Among 12 crystals of three elements, one with a band gap of 1.96 eV, within 0.20 eV, was sought. Candidates were calculated one after another with mBJ in VASP 6.6.1. The geometries came from an earlier relaxation with r2SCAN.

The table below gives the known mean atomic mass of every candidate.

```
candidate        mean atomic mass (u)
VCu3S4 (I-42m)                   46.2
NaMgAs (P4/nmm)                  40.7
YIn2N3 (C2/c)                    60.1
Cd8Se5S3 (C2/m)                  86.9
NaNO3 (R-3c)                     17.0
WPb3O6 (Fm-3m)                   90.1
BiVO4 (I4_1/a)                   54.0
Zn7SeS6 (Imm2)                   52.1
NiCO3 (R-3c)                     23.7
AlInAs2 (I-42d)                  72.9
LaSc3O6 (Imm2)                   37.0
Ru4Si3Ge (R3)                    70.1
```

Among crystals of three elements, a higher mean atomic mass had mostly gone with a smaller band gap in earlier results. The search used this as a guide, within crystals of three elements only.

1. First, NiCO3 was calculated. Its band gap came out as 5.28 eV.
2. Above target, so the search moved to a higher mean atomic mass: Ru4Si3Ge (70.1 u) gave 0.21 eV.
3. From the last two points, a straight line gave about 54.1 u for the mean atomic mass at the target. BiVO4, with 54.0 u, was nearest among those left and gave 2.60 eV.
4. A straight line through the last two results put the target at a mean atomic mass of about 58.3 u. Of the remaining candidates, YIn2N3 came nearest (60.1 u) and gave 1.86 eV.

This crystal met the target, so the search stopped here.